ZnSe (zinc blende): finding the biaxial strain in the (111) plane that gives the wanted minimum direct gap

At which biaxial strain in the (111) plane does the minimum direct gap of ZnSe (zinc blende) reach 1.818 eV, within 0.020 eV? I answered this with GLLB-SC calculations in GPAW. All structures come from an earlier relaxation with PBE. I have -1, 0, +1 and +2 % to choose from when setting up runs, and nothing in between.

The first run, at 0 %, gives 2.092 eV. The result is too high. I made a second run at -1 % to find the direction, and it gives 2.114 eV. This went the wrong way, and the next run is at +1 % instead, with 1.941 eV. Drawing a straight line through the last two results puts the target near +2.4 %. So next is +2 %, giving 1.805 eV. The target of 1.818 eV is met within the tolerance, and the search stops.